Here is how I searched 14 crystals of space group Immm for a band gap of 3.3 eV, within 0.2 eV. The runs used HSE06 in the unnamed code, one candidate at a time. I didn't relax the structures with the method used here. They had been relaxed with PBEsol beforehand. These are the known mean atomic masses of the candidates:

```
candidate	mean atomic mass (u)
TiNb2VO8	34.4
Hf2TiSe6	97.6
Hf2TiO6	55.6
Ti2GeSnO8	34.6
Mn5CoSn6	87.2
Cu2Rh	76.7
Li2NiO2	20.9
Li3Ag2F5	33.2
Zr4CrN5	48.7
Sr3As2	82.5
TaNbP2O8	38.6
NaLiCr2F8	23.8
Sc3Al2N5	25.9
Sc3In2N5	43.5
```

Among crystals of space group Immm, a higher mean atomic mass mostly goes with a smaller band gap. That guides the choice here.

First up was Mn5CoSn6. The result was 0.0 eV. The result was below the target. So I went to a lower mean atomic mass and chose TaNbP2O8 (38.6 u). That gave 0.0 eV. That falls short. A crystal with a lower mean atomic mass should help, so I ran Li2NiO2, whose mean atomic mass is 20.9 u. It gave 3.8 eV. A linear estimate from the last two results points to a mean atomic mass near 23.2 u. The closest remaining candidate is NaLiCr2F8 (23.8 u). The result was 5.1 eV. With NaLiCr2F8 the result moved the wrong way. So mean atomic mass isn't the only factor. I continued from there. A crystal with a higher mean atomic mass is required, as the last value is too high. Ti2GeSnO8, whose mean atomic mass is 34.6 u, yields 3.2 eV. That matches 3.3 eV within the tolerance. This is the one. It took five runs.